The question is at which biaxial strain in the (0001) plane the mean nearest-neighbour distance of AlInP2 (R3m) reaches 2.389 Å, within 0.001 Å. Calculations with PBEsol in VASP answer it. Calculations are available only at -3.6, -2.4, -1.2 and 0 %.

Starting at 0 %, the result is 2.408 Å. It is known that stretching a crystal usually moves its atoms apart. As the current value is too high, the next run uses −1.2 % and gives 2.398 Å. Drawn through the last two runs, a straight line meets the target at about −2.3 %. The next run is at −2.4 %, the nearest setting, and gives 2.389 Å. This falls within the tolerance, which concludes the search.